### Picking a crystal from crystals of space group P3m1 to match a set Young's modulus

Here I look among 13 crystals of space group P3m1 for one with a Young's modulus of 135.7 GPa within 3.0 GPa, calculating each candidate in turn with EAM in LAMMPS 22 Jul 2025. Earlier calculations give the mean nearest-neighbour distance of each candidate, as listed below.

```
candidate    mean nearest-neighbour distance (Å)
Fe3CoPt2                                    2.52
Co11Pd3                                     2.51
Fe3NiPdPt                                   2.44
CoCu5Ag2                                    2.58
Fe2PdPt                                     2.56
Fe2Co5Ni3                                   2.50
FeCo3Pt2                                    2.53
Fe2Co5Pd3                                   2.53
Co5Ag6Au                                    2.64
AlCu7Ag8                                    2.71
Co10NiAg                                    2.50
Co3NiCu8Ag4                                 2.57
Fe2Co5Pt3                                   2.52
```

I choose using a trend from earlier results for crystals of space group P3m1: where the mean nearest-neighbour distance is larger, the Young's modulus is mostly lower.

For Co10NiAg, my first candidate, I obtain 156.6 GPa. To bring the value down I need a larger mean nearest-neighbour distance, so I calculate Fe2PdPt (2.56 Å) and find 137.2 GPa. That matches the target of 135.7 GPa within the tolerance, so I stop here.